This experiment determines, with PET-OMat-S in UPET, the pressure at which Cd2TeO (P3m1) has a lattice parameter a within 0.0070 Å of 4.0514 Å. No setting other than 0, 1, 2 and 4 GPa can be used in the runs.

An initial run at 0 GPa returns 4.0901 Å. The current result is too high. It is known that pressure usually shortens the lattice parameters, so the search moves to 2 GPa, where the value is 4.0047 Å.

Drawing a straight line through the two latest results puts the target near 0.9 GPa, so the next run is at 1 GPa. It gives 4.0508 Å. This is within the tolerance, and the search ends.